Which of 13 crystals of space group C2/m has a minimum direct gap of 2.781 eV, within 0.100 eV? We calculate the minimum direct gap for one candidate at a time with PBEsol in SIESTA. The volume per atom of every candidate is already known from earlier calculations. The table below collects these values.

```
candidate   volume per atom (Å³)
Y2Sc2AlN5                   12.0
MgTiO3                      10.5
Sr2SiCN4                    17.6
NbAlO4                      11.9
Si5Ge                       20.7
RbCu3S2                     18.0
NaCu3S2                     15.9
LaCO                        16.9
Sc2AlInN4                   10.9
Sc2AlIn2N5                  11.3
AgNbO3                      13.9
LiN3                        10.9
KCu3S2                      17.2
```

For crystals of space group C2/m, a larger volume per atom has mostly gone along with a smaller minimum direct gap in earlier results. That trend guides which candidate to try. Our first calculation, for AgNbO3, yields 1.665 eV. Too low, so a smaller volume per atom is called for. The next choice is Sc2AlInN4, at 10.9 Å³, and it yields 1.832 eV. With the result below the target, we try MgTiO3, whose volume per atom of 10.5 Å³ is smaller. Its result is 2.833 eV. This is the crystal we were looking for, so the search stops here.